# Biaxial strain in the (100) plane required for a target mean nearest-neighbour distance in Ta2NbCN2 (Pm)

To find the biaxial strain in the (100) plane giving Ta2NbCN2 (Pm) a mean nearest-neighbour distance of 2.104 Å (tolerance 0.001 Å), a series of PBE calculations was run in the unnamed code. Runs are limited to -1.5, 0, +1.5 and +3 %.

At 0 %, the calculated value is 2.098 Å.

Given that the present value is too low and that stretching a crystal usually moves its atoms apart, the appropriate next setting is +1.5 %. It gives 2.104 Å.

The result is within the tolerance, so no further runs are needed. Total: two runs.